We sought the share of Ge replaced by Si at which the lattice parameter b of Ge2N2O (Cmc2_1) reaches 5.817 Å, within 0.010 Å, using PBEsol calculations in CP2K. Runs are available at 0, 25, 50, 75 and 100 % and at no other settings.

Starting at 100 %, we obtain 5.522 Å. Since the first run was made at an extreme setting and the value obtained was too low, the remaining settings all lie on one side. Of these, 75 % is the next, and it gives 5.590 Å. The change is in the correct direction but too small. A run at 50 %, further along, gives 5.665 Å. This moves towards the target but does not reach it. Continuing in the same direction to 25 % yields 5.742 Å. The last two values, joined by a straight line, point to about 1 %. Since 0 % is the closest available setting, it was used next and gives 5.821 Å. This lies within the tolerance, and the search ends here.

The following table gives every run mentioned above, in the sequence in which the runs were carried out.

```
share replaced (%)  b (Å)
100                 5.522
75                  5.590
50                  5.665
25                  5.742
0                   5.821
```